**Crystals of space group P-3m1 with a given Debye temperature**

The Debye temperature of 10 crystals of space group P-3m1 is calculated one by one with PBEsol in VASP until one comes to 421.30 K within 10.00 K.

The table lists the mean nearest-neighbour distance of every candidate, taken from earlier calculations.

```
candidate  mean nearest-neighbour distance (Å)
Sc2AlNi3                                 2.582
LuScGa2O6                                1.979
CsRb2I3                                  3.790
SrCa2S3                                  2.859
ZrAl2Ru3                                 2.599
Al3FeNi2                                 2.447
AlGa2InO6                                1.961
Nb2Mo                                    2.763
CoAuSn2                                  2.605
Ag2AuSn                                  2.865
```

Earlier results for crystals of space group P-3m1 show that those with a larger mean nearest-neighbour distance mostly have a lower Debye temperature. This trend guides the choice of candidates, and it applies only to crystals of space group P-3m1. The first candidate is AlGa2InO6, with a Debye temperature of 547.15 K. The next candidate, Al3FeNi2, has a larger mean nearest-neighbour distance of 2.447 Å and gives 456.33 K. The last two results, joined by a straight line, point to a mean nearest-neighbour distance of about 2.634 Å. Of the remaining crystals, CoAuSn2 (2.605 Å) is nearest, with 263.44 K. A straight line through the last two results puts the target at a mean nearest-neighbour distance of about 2.476 Å. Sc2AlNi3 comes nearest among those left (2.582 Å) and gives 421.07 K. This matches the target of 421.30 K within the tolerance, so the crystal is the one looked for.